Locating the biaxial strain in the (100) plane that gives Si7C (Amm2) a chosen volume per atom

Calculations with LDA, run in CP2K, are used to find the biaxial strain in the (100) plane at which Si7C (Amm2) has a volume per atom of 16.60 Å³ to within 0.04 Å³. The choice of setting is confined to -1.2, 0, +1.2 and +2.4 %.

At 0 %, the first result is 16.86 Å³.

-1.2 % is chosen next because the value is too high and stretching a crystal usually gives it more volume. It gives 16.59 Å³.

This is within the tolerance, so the search ends.